**Reaching a set band gap in BN (P6_3/mmc) by varying the pressure**

The question is which pressure gives BN (P6_3/mmc) a band gap of 3.486 eV, to within 0.020 eV. I answered it with rev-vdW-DF2 calculations in VASP. Runs are only available at 0, 1.5, 3 and 4.5 GPa.

I started at 1.5 GPa and got 3.302 eV.

Too low. With one point the direction is unclear, so a second run at 0 GPa gives 3.488 eV.

That meets the target of 3.486 eV within the tolerance, so no further runs are needed.

Between the runs, exactly 3.486 eV corresponds to about 0.02 GPa by interpolation.